We want the thickness of a film with (10-10) faces at which ScHfSi (P6_3/mmc) has a density of states near the Fermi level of 1.018 states/eV per atom, give or take 0.006 states/eV per atom, and find it with PBEsol in VASP 6.6.1. Any answer must be taken from the settings that can actually be run, which are 4, 8.1, 12.1 and 16.1 Å.

We start at 8.1 Å, which gives 1.067 states/eV per atom. Too high, then, and with one run there is no telling which direction helps. A run at 16.1 Å follows and yields 1.006 states/eV per atom. Since the results at 8.1 Å and 16.1 Å bracket the target, we try 12.1 Å, which lies between them, and get 1.022 states/eV per atom. That is within the tolerance, and the search is complete.

Summary of runs, earliest first:

```
thickness (Å),DOS within 0.2 eV of the Fermi level (states/eV per atom)
8.1,1.067
16.1,1.006
12.1,1.022
```